The pressure of Cd (fcc) should come to −2.4 GPa, within 0.2 GPa. The question is which volume per atom achieves this, and RPBE calculations in the unnamed plane-wave code settle it. The calculations could be run only at 21.5, 25.408, 26.385 and 27.362 Å³.

A first run at 21.5 Å³ returns 5.7 GPa.

The value stands too high at this point. Because a smaller volume means a higher pressure, the right move is clear. The search goes to 25.408 Å³. There it finds −1.2 GPa.

The last two runs define a straight line. It hits the target at roughly 26.09 Å³. At 26.385 Å³, the nearest setting, the value is −2.0 GPa.

Right direction, not far enough. The search continues at 27.362 Å³, which yields −2.5 GPa.

It lies within the tolerance of the target. No further run is needed.

Interpolating between the calculated points gives about 27.167 Å³ for exactly −2.4 GPa.